# A search over pressure for a target volume per atom of TiPtTe4 (P2/m)

We want to find the pressure at which the volume per atom of TiPtTe4 (P2/m) reaches 25.771 Å³, within 0.040 Å³. To answer this, we run calculations with rev-vdW-DF2 in VASP 6.6.1. Our runs are limited to the settings 0, 0.5, 1 and 1.5 GPa.

The first run, at 1 GPa, gives 26.022 Å³. The current value is too high, and pressure lowers the volume per atom. The next setting is therefore 1.5 GPa. It returns 25.760 Å³. This meets the target of 25.771 Å³ within the tolerance, and the search finishes after two runs.